**A survey of crystals of space group I-4m2 for a chosen refractive index**

To find which of 9 crystals of space group I-4m2 reaches a refractive index of 1.91 within 0.04, the candidates are calculated one after another with VASP at the PBE level. The table below lists the band gap of each candidate, taken from earlier calculations.

| candidate | band gap (eV) |
|---|---|
| Mg3Se2S | 2.689 |
| LaTaO4 | 2.293 |
| Na2LaLuO4 | 3.487 |
| ScTaO4 | 2.709 |
| GaTlF4 | 4.167 |
| Y2GaInN4 | 1.386 |
| Al4GaP5 | 1.625 |
| ZrSiO4 | 3.307 |
| YTaO4 | 2.522 |

For crystals of space group I-4m2, earlier results show that the band gap and the refractive index mostly move in opposite directions, with a larger band gap usually coinciding with a lower refractive index, and the search made use of this.

Calculated first, ScTaO4 has a refractive index of 2.18.

Because the last value is too high, ZrSiO4 is chosen next for its larger band gap of 3.307 eV, yielding 2.03.

Joining the last two results by a straight line suggests a band gap near 3.785 eV. The nearest remaining candidate is Na2LaLuO4, with 3.487 eV, for which the result is 1.94.

This crystal is therefore the one that was sought, and the search ended there.